### Search among crystals of space group C2/m for a target formation energy

This report covers a search among 12 crystals of space group C2/m for a formation energy of -2.47 eV/atom within 0.10 eV/atom. Each candidate is calculated separately with LDA in SIESTA 5.4.2. Values of mean atomic mass, available for all candidates, are given in the following table.

| candidate | mean atomic mass (u) |
|---|---|
| Sn2Pb3S5 | 102 |
| Ni3Pt2 | 113 |
| GaSbTe2Se | 105 |
| YNbO4 | 41 |
| ScSbS3 | 53 |
| NbPt2Te2Se4 | 117 |
| Ta6WC7 | 97 |
| Cr2CuAgO4 | 42 |
| Ge2OF5 | 32 |
| Hf4ZnSn | 150 |
| Sr2HfSnO6 | 57 |
| YSc4AlIn2N8 | 40 |

The choice of candidates follows a trend seen earlier for crystals of space group C2/m. Where the mean atomic mass is higher, the formation energy is mostly higher as well.

The search begins with YSc4AlIn2N8, for which the result is -1.78 eV/atom. Above target. The next candidate, Ge2OF5, has a lower mean atomic mass of 32 u and returns -2.42 eV/atom. This crystal meets the target, and no further candidates need to be checked.